**Finding the strain along [100] under uniaxial stress that gives Pt4Si3Ge (Pm) a target density**

We ask at which strain along [100] under uniaxial stress the density of Pt4Si3Ge (Pm) reaches 12.347 g/cm³, within 0.010 g/cm³, and answer with PBE calculations in CP2K. Runs are available at -2.4, -1.2, 0, +1.2 and +2.4 % and at no other setting.

A first calculation at 0 % gives 12.302 g/cm³. It is known that stretching a crystal usually lowers its density. As the present result is too low, the search continues with -2.4 % and finds 12.404 g/cm³. Drawing a straight line through the last two results places the target near -1.1 %. We take -1.2 %, the nearest setting we can use, and obtain 12.353 g/cm³. This is within the tolerance, so the search ends.

All runs described so far appear below, listed in the order of execution.

| strain (%) | density (g/cm³) |
|---|---|
| 0 | 12.302 |
| -2.4 | 12.404 |
| -1.2 | 12.353 |